We want the biaxial strain in the (001) plane that brings the volume per atom of Sc2SiGe (Amm2) to 18.836 Å³, give or take 0.020 Å³. Calculations with PBE, run in CP2K 2026.2, are used to find it. Only -0.5, 0, +0.5 and +1 % are on offer as run settings.

At +1 % the calculation returns 19.005 Å³.

+0.5 % was chosen next because stretching a crystal usually gives it more volume and the last value was too high. It comes out at 18.843 Å³. This meets the target of 18.836 Å³ to within the tolerance, and the search ends.